## The biaxial strain in its plane at which VSbC2 (single layer) reaches a given minimum direct gap

Task: find the biaxial strain in its plane at which VSbC2 (single layer) has a minimum direct gap of 1.66 eV, within 0.01 eV. The runs use r2SCAN in GPAW. We can run the calculation at -1.2, 0, +1.2 and +2.4 % only.

First run: 0 %. Result: 1.57 eV. Too low, and one run gives no direction. A second run follows at −1.2 %. It gives 1.65 eV. That is close enough. The search took two runs.